Which of 11 films with (001) faces has an ionisation energy of 4.57 eV, within 0.10 eV? We calculate the ionisation energy one candidate at a time with r2SCAN in VASP 6.6.1. For the structures, we relied on a prior relaxation with PBEsol. The table below lists the band gap for each candidate, taken from earlier calculations.

| candidate | crystal structure | film | band gap (eV) |
|---|---|---|---|
| NbInO4(001) | P2/c | 10.3 Å | 3.18 |
| GeO2(001) | rutile | 11.6 Å | 1.27 |
| HfO2(001) | I4_1/amd | 7.8 Å | 4.28 |
| Ta2SbN5(001) | – | 10 Å, Sb at the surface | 0.78 |
| SiGeO4(001) | P-42_1m | 16.7 Å | 1.50 |
| MnWO4(001) | P2/c | 10.0 Å | 1.50 |
| AlGaInN3(001) | P2_1 | 9.8 Å | 2.04 |
| Si3Ge(001) | P2/m | 20.1 Å, H-capped | 0.75 |
| MgF2(001) | rutile | 7.6 Å | 6.86 |
| CsI(001) | rock salt | 15.3 Å | 4.60 |
| PbSe(001) | rock salt | 15.3 Å | 0.91 |

For films with (001) faces, earlier calculations suggest that the band gap and the ionisation energy tend to rise together: a larger band gap mostly means a higher ionisation energy. That guides which candidate to try.

First up is MgF2(001), with an ionisation energy of 8.21 eV.

The result is too high, so the next band gap should be smaller. Si3Ge(001) has 0.75 eV. It gives 4.48 eV.

That fits the target of 4.57 eV, so this crystal is the answer.